# Selecting from crystals of space group P-3m1 by volume per atom

With LDA in SIESTA, the volume per atom of 12 crystals of space group P-3m1 is calculated in turn to find one within 0.700 Å³ of 10.926 Å³. The mean atomic mass of each candidate is already known:

| candidate | mean atomic mass (u) |
|---|---|
| TiMoN2 | 42.96 |
| Al2GaInS6 | 43.09 |
| GaIn2P3 | 65.38 |
| In2Se3 | 93.31 |
| Ti3CN2 | 30.60 |
| VSnSe4 | 80.92 |
| Pt2TeSe3 | 125.78 |
| Mg3Sb2 | 63.29 |
| VSn3Se8 | 86.57 |
| BaMg2Bi2 | 120.78 |
| MgCdTe2 | 97.98 |
| ZrMoN2 | 53.80 |

Among crystals of space group P-3m1, a higher mean atomic mass mostly goes with a larger volume per atom, according to earlier results. The search uses this.

The first candidate is GaIn2P3, with a volume per atom of 18.929 Å³. This is more than the target, which points toward a lower mean atomic mass. Ti3CN2, with 30.60 u, gives 9.347 Å³. A straight line through the last two results puts the target at a mean atomic mass of about 36.33 u. Of the crystals left, TiMoN2 comes nearest (42.96 u), and it gives 9.463 Å³. Too low. Moving to a higher mean atomic mass, the next candidate is ZrMoN2 (53.80 u), which yields 10.731 Å³. That meets the target of 10.926 Å³, and the search stops after four runs.